In this example we had 15 cadmium-doped crystals and wanted to find one with a change in volume per atom of 1.3 %, within 0.1 %. We calculated the change in volume per atom with LDA in VASP, one candidate at a time.

The following table shows the distance to the site's neighbours for each candidate, taken from earlier calculations.

```
candidate	crystal structure	defect	mean distance to neighbours (Å)
AlInO3	R3c	Cd-doped, cell of 40 atoms	2.2686
Al5GaPN5	P3m1	Cd-doped, cell of 36 atoms	2.1942
In	I4/mmm	Cd-doped, cell of 27 atoms	3.2354
Al2In2Sb3As	R3m	Cd-doped, cell of 32 atoms	2.7030
NaNbO3	R3c	Cd-doped, cell of 40 atoms	2.4197
AlN	wurtzite	Cd-doped, cell of 36 atoms	2.1460
GaIn2AsP2	P3m1	Cd-doped, cell of 24 atoms	2.5565
InAlSb2	R3m	Cd-doped, cell of 28 atoms	2.7572
Li	hcp	Cd-doped, cell of 48 atoms	2.9082
AlCuO2	R-3m	Cd-doped, cell of 28 atoms	2.1178
AlGa2InO6	R3	Cd-doped, cell of 40 atoms	2.2295
YScAlN3	P3m1	Cd-doped, cell of 24 atoms	2.3729
AlRh3	P6_3/mmc	Cd-doped, cell of 24 atoms	2.7116
BaMg14Ga	Amm2	Cd-doped, cell of 32 atoms	3.1419
AlIn3O6	R3	Cd-doped, cell of 40 atoms	2.2517
```

We used a trend seen in earlier results for cadmium-doped crystals: those with a larger distance to the site's neighbours mostly had a smaller change in volume per atom. This guided which candidate we picked.

As the first candidate we took Cd-doped In. The result was −0.6 %.

We were below the target. Following the rule of thumb, we tried Cd-doped AlRh3, whose distance to the site's neighbours of 2.7116 Å is smaller. The result was 1.5 %.

From a linear estimate through the last two points, the target lay near a distance to the site's neighbours of 2.7615 Å. The nearest candidate left was Cd-doped InAlSb2, with 2.7572 Å. Its result was 0.6 %.

After three runs, the search ended without finding the crystal. The results, together with the rule we followed, put its distance to the site's neighbours between 2.7116 Å and 2.7572 Å. None of the remaining candidates lay in that window. The nearest value we obtained was 1.5 %, for Cd-doped AlRh3.